### Finding the biaxial strain in the (001) plane that gives Al2AsP (P-4m2) a target minimum direct gap

Using PBE in CP2K, we looked for the biaxial strain in the (001) plane at which the minimum direct gap of Al2AsP (P-4m2) equals 1.49 eV to within 0.01 eV. Because runs can only be done at -1, 0, +1 and +2 %, the question has to be settled at one of these settings.

The search begins at −1 %, where the value is 1.56 eV. Since the extreme setting we began with gave a value that was too high, the search could only proceed in one direction. Running 0 % next gave 1.54 eV. The linear estimate from the last two runs is about +2.5 %. The closest setting we can use is +2 %, which yields 1.39 eV. Fitting a straight line through the two most recent results gives about +0.7 %, and the nearest setting, +1 %, yields 1.49 eV. With that, the result sits within the tolerance of the target, and the search closes after four runs.